## Memo: which of the crystals that contain selenium meets the wanted effective hole mass

This memo covers a search through 8 crystals that contain selenium for an effective hole mass of 0.65 mₑ, with a tolerance of 0.02 mₑ. I run LDA calculations in Elk on one candidate at a time. The geometries come from an earlier relaxation with PBEsol. I collected the band gap of the candidates from earlier calculations in the following table.

```
candidate   structure  band gap (eV)
Cd3PbSeS3        P3m1            0.9
Y2Se3           P-3m1            1.0
Ba3SeS2         P-6m2            1.9
ZnCd5Se4S2       P3m1            0.4
LiSbSe2          R-3m            0.5
CdSe         wurtzite            0.4
Mg3SeS2         P-6m2            1.8
Ca3SeS2         P-6m2            1.7
```

For crystals that contain selenium, earlier results link a larger band gap to a larger effective hole mass in most cases. That guided which candidate I took.

The first candidate is Y2Se3, with an effective hole mass of 0.26 mₑ. Below the target, so next comes Ca3SeS2, whose band gap is larger at 1.7 eV. It gives 0.66 mₑ. That matches the target of 0.65 mₑ, and the search ends after two runs.